This search covers 12 crystals that contain selenium. The target band gap is 4.462 eV, within 0.070 eV. Candidates are calculated one after the other with B3LYP in VASP 6.6.1. The structures used here come from a relaxation with PBE. That step came first. For every candidate, the mean atomic mass is known in advance. It is listed below.

\begin{tabular}{lr}
\hline
candidate & mean atomic mass (u) \\
\hline
SnSe2O6 (Pa-3) & 41 \\
RbKSeBr6 (P4/nmm) & 76 \\
AlCuSiSe4 (I-4) & 62 \\
KNaSe (half-Heusler) & 47 \\
ZrTiSe4 (P2\_1/m) & 76 \\
K3NaSe2 (P-4m2) & 50 \\
Zn2TeSe (R3m) & 84 \\
CuBiSeO (P4/nmm) & 92 \\
KNa3Se2 (P-4m2) & 44 \\
Hg4SeS3 (P3m1) & 122 \\
ZrPbSeO2 (P4/mmm) & 82 \\
ZnSe (zinc blende) & 72 \\
\hline
\end{tabular}

Earlier data on crystals that contain selenium: mean atomic mass and band gap mostly move in opposite directions. So a higher mean atomic mass points to a smaller band gap. This guides the selection.

Start with ZrTiSe4. The run gives 1.558 eV.

This is too low. The next choice is KNa3Se2, whose mean atomic mass is lower, at 44 u. It gives 3.307 eV.

Too low. So the next candidate has a lower mean atomic mass. This is SnSe2O6, at 41 u. Result: 4.504 eV.

The result is within the tolerance. This crystal is the answer. The search took three runs.